## The band gap of crystals that contain arsenic: picking a crystal that meets a target

Let us find, among 9 crystals that contain arsenic, one whose band gap is 2.807 eV within 0.100 eV. We calculate the candidates one by one with PBE in the unnamed plane-wave code. For every candidate the mean atomic mass is already known. Here it is:

```
candidate,structure,mean atomic mass (u)
Li2BiAsF12,P-1,32.9
TaNb2AsO10,Amm2,43.0
FeMoAs2,Pmn2_1,75.4
AlGaSbAs,R3m,73.3
In2AsP,I-42d,83.9
Ga2SbAs3,Imm2,81.0
Ge3As4,P6_3/m,73.9
SbAsO4,Pnna,43.4
AlIn7As2P6,C2,72.9
```

To choose the next candidate, we use a trend from earlier results for crystals that contain arsenic: where the mean atomic mass is higher, the band gap is mostly smaller. Starting with FeMoAs2, we get 0.000 eV. Being below the target, the result points to a lower mean atomic mass. For Li2BiAsF12 (mean atomic mass 32.9 u), the calculation gave 2.835 eV. That matches the target of 2.807 eV, so the search ends with this crystal.